**Target volume per atom of W7Mo (P-4m2): scan over strain along [001] under uniaxial stress**

Calculations with EAM in LAMMPS were run for W7Mo (P-4m2) to find the strain along [001] under uniaxial stress giving a volume per atom of 16.540 Å³, within 0.010 Å³. The available settings were -1.6, -0.8, 0, +0.8 and +1.6 %, and no runs were made at other values.

The search began with a run at 0 % and a result of 16.606 Å³. The value at that point was too high. Since stretching a crystal usually gives it more volume, the next run used -1.6 %, which gave 16.460 Å³. Drawing a straight line through the last two results gave about -0.72 % for the target. The run at -0.8 %, the nearest possible setting, gave 16.534 Å³. This result, 16.534 Å³ at -0.8 %, met the target, and the search was complete after three runs.